We look for the thickness of a film with (100) faces at which SrAl4 (I4/mmm) has a density of states near the Fermi level of 0.406 states/eV per atom. A deviation of up to 0.007 states/eV per atom is accepted. Each run is an LDA calculation with SIESTA. All calculations start from structures relaxed with r2SCAN. Runs are only possible at 6.6, 8.8, 11 and 13.2 Å.

The search begins at 13.2 Å, with a result of 0.311 states/eV per atom.

Run one sat at the edge of the available settings. The value it gave was too low. So the search can only move one way from here. Next up is 11 Å, which gives 0.404 states/eV per atom.

This value is close enough to the target of 0.406 states/eV per atom. The search took two runs.